# Screening crystals of two elements for a prescribed band gap

Which of the 8 crystals of two elements has a band gap of 5.7 eV? A result within 0.2 eV is accepted, and the band gap is obtained for each candidate separately from PBEsol+D3(BJ) calculations in Quantum ESPRESSO. The calculations were performed on structures previously relaxed with r2SCAN. The mean atomic mass of each candidate is already known and is listed below.

| candidate | mean atomic mass (u) |
|---|---|
| InN (wurtzite) | 64.41 |
| SiO2 (P4_12_12) | 20.03 |
| AuSn (P4/mmm) | 157.84 |
| SiO2 (Pbcn) | 20.03 |
| GaN (zinc blende) | 41.87 |
| Al2Cu (I4/mcm) | 39.17 |
| InF3 (R-3c) | 42.95 |
| InAg (P4/mmm) | 111.34 |

For crystals of two elements, earlier results indicate that the band gap is mostly smaller where the mean atomic mass is higher. This trend is used in choosing the next candidate.

1. The first candidate is GaN, and its band gap is found to be 1.7 eV.
2. The value lies below the target. A candidate with a lower mean atomic mass is therefore needed, and SiO2 (P4_12_12), with 20.03 u, is calculated, giving 5.7 eV.

Since the target of 5.7 eV is met within the tolerance, this crystal is taken as the answer.